The aim is the biaxial strain in the (010) plane that brings the minimum direct gap of MgZn2O3 (Cm) to 1.306 eV, within 0.010 eV. Calculations with PBE in VASP answer this. The accessible settings are limited to -1, 0, +1 and +2 %.

We start at 0 %, which gives 1.405 eV. This exceeds the target, and a single point does not show which way to move. A run at -1 % gives 1.425 eV. The last step went the wrong way, so the next run is at +1 %, on the other side. It gives 1.343 eV. From a straight line through the last two results, the target lies at about +1.9 %. We run at +2 %, the nearest setting available, and obtain 1.276 eV. Neither +1 % nor +2 %, which are neighbours among the available settings, gives a result within tolerance, although the target 1.306 eV lies between their results. Of the two, +2 % is closer, with 1.276 eV. A linear estimate places the target at about +1.6 %.